The pressure at which the minimum direct gap of SO2 (Aea2) attains 4.91 eV, within 0.02 eV, was located by means of HSE12s calculations in VASP. The crystal structures used in these calculations had previously been relaxed with HSE06+D3. Runs are available at 0, 1.5, 3 and 6 GPa and at no other settings.

The search started at 0 GPa, where the value obtained was 5.37 eV. An extreme setting was used for the first run, and its value exceeded the target. The remaining candidates therefore all lay to one side of it. Moving to 3 GPa gave 5.10 eV. A straight line through the last two points reaches the target at about 5.1 GPa. The nearest available setting is 6 GPa, which gave 4.91 eV. With this value inside the tolerance, the search was concluded.